Locating a wanted shear modulus among crystals that contain gallium

We look for the crystal among 12 crystals that contain gallium whose shear modulus is 84 GPa, within 4 GPa, and calculate the shear modulus of one candidate at a time with PBEsol in VASP 6.6.1.

For each candidate, earlier calculations already provide the formation energy. The following table summarises these values.

| candidate | formation energy (eV/atom) |
|---|---|
| Ga3SbAs2 (Imm2) | -0.2317 |
| Al5GaAsPN4 (P3) | -0.7771 |
| AlGa2N3 (Immm) | -0.5738 |
| GaRu2P (P2_1) | -0.4626 |
| AlGa3Sb4 (R3m) | -0.1177 |
| Al3Ga3Sb2As3P (P31m) | -0.2882 |
| YAl2GaN4 (Cm) | -1.1402 |
| GaIn2As2P (P3m1) | -0.2264 |
| Al2GaSbP2 (Cm) | -0.3333 |
| Al3GaSb3As (R3m) | -0.1597 |
| GaIn2SbAs2 (I-4m2) | -0.1454 |
| ScGaN2 (P4/mmm) | -1.0447 |

For crystals that contain gallium, earlier results link a higher formation energy to a lower shear modulus in most cases, and the search relies on this link.

A calculation for ScGaN2, the first candidate, yields 142 GPa.

The value lies above the target, and AlGa2N3, with a higher formation energy of -0.5738 eV/atom, comes next. The calculation yields 169 GPa.

For AlGa2N3, the value moves the wrong way despite its formation energy, which shows the limits of the rule of thumb. The search continues. To bring the result down, the next candidate is AlGa3Sb4, whose formation energy of -0.1177 eV/atom is higher. It gives 31 GPa.

From the last two results, a linear estimate places the target at a formation energy of about -0.2929 eV/atom. We choose Al3Ga3Sb2As3P, whose formation energy of -0.2882 eV/atom is nearest, and obtain 37 GPa.

Since the value is too low, the search moves to GaRu2P, whose formation energy is lower at -0.4626 eV/atom. Its result is 86 GPa.

The search therefore ends with this crystal, after five runs.